**Finding the share of S replaced by Te at which TlFeNiS2 (I-4m2) reaches a target maximum atomic spin moment**

This section seeks the share of S replaced by Te that brings the maximum atomic spin moment of TlFeNiS2 (I-4m2) to 2.19 μB, within 0.03 μB. The calculations are done with PBEsol in VASP. Only the settings 0, 25, 50, 75 and 100 % were available for the runs.

At 0 %, the first run yields 1.65 μB.
Because the opening run already used the outermost setting and came out too low, the search could move in one direction only. The next run used 25 %, with the result 1.66 μB.
Since the last step did not go far enough, 50 % comes next, giving 1.73 μB.
Moving on in the same direction, the next run is at 75 % and gives 1.98 μB.
Drawing a straight line through the last two results puts the target at about 96 %, so the next run is at 100 %, the nearest setting available. It gives 2.20 μB.
Since this result is close enough to the target of 2.19 μB, the search ends.

All of the runs described so far are summarised below, in the sequence in which they were performed.

```
share replaced (%),max. spin moment of an atom (μB)
0,1.65
25,1.66
50,1.73
75,1.98
100,2.20
```